Which of 11 films with (11-20) faces that contain sulfur has an electron affinity of 4.469 eV, within 0.060 eV? The electron affinity is calculated with LDA in VASP 6.6.1 for one candidate at a time. All crystal structures come from a prior relaxation with PBEsol.

Earlier calculations give the following values of band gap for the candidates.

| candidate | crystal structure | film | band gap (eV) |
|---|---|---|---|
| Al2CS(11-20) | R3m | 3.4 Å | 1.735 |
| CaPbS2(11-20) | R-3m | 4.1 Å | 2.523 |
| Zn5Se2S3(11-20) | R3m | 7.7 Å | 2.265 |
| Hg2SeS(11-20) | P3m1 | 4.3 Å | 1.387 |
| Rb2K3Bi5S10(11-20) | – | 10 Å, Rb at the surface | 1.157 |
| Pb2SeS(11-20) | P3m1 | 6.3 Å | 0.403 |
| NaBiS2(11-20) | R-3m | 4.0 Å | 2.216 |
| K3Na2Bi5S10(11-20) | – | 10 Å, Na at the surface | 1.035 |
| Ge3TeSeS(11-20) | P3m1 | 7.9 Å | 0.666 |
| GeSnSeS(11-20) | R3m | 6.0 Å | 0.364 |
| GeSnTeS(11-20) | R3m | 4.2 Å | 0.949 |

Among films with (11-20) faces that contain sulfur, a larger band gap mostly goes with a smaller electron affinity, according to earlier results. The search uses this. Starting with Al2CS(11-20), the calculation gives 3.289 eV. Below target. Pb2SeS(11-20), whose band gap is smaller at 0.403 eV, gives 4.442 eV. This is the crystal that was sought. The search ends.